There are 12 crystals that contain bismuth to choose from, and the aim is a Debye temperature of 249.4 K, within 10.0 K. Each candidate's Debye temperature is computed separately at the PET-OMat-S level in UPET 0.3.1. The mean atomic mass is already known for every candidate and is listed in the following table.

```
candidate                  mean atomic mass (u)
AlGaBiP (Ima2)                               84
RbBiP2Se6 (P2_1)                             83
Pt2Bi3 (P6_3/mmc)                           203
B3BiSbAs (P3m1)                              73
TiAl2BiO6 (R3)                               41
Sc2FeBiO6 (R3)                               45
LuScBiP (P2/m)                              115
NbSnBi (Cc)                                 140
NbAg2BiO6 (R-3)                              61
PtBi (NiAs type)                            202
TlBiO3 (cubic perovskite)                    92
Ga5BiSb4 (Cm)                               104
```

Among crystals that contain bismuth, a higher mean atomic mass has generally gone together with a lower Debye temperature in earlier results. The search makes use of this.

1. We begin with B3BiSbAs, which gives 416.7 K.
2. Being too high, the result points towards a higher mean atomic mass. The choice falls on NbSnBi (140 u), which gives 254.0 K.

The result agrees with the target of 249.4 K to within the tolerance, so this crystal is the one required.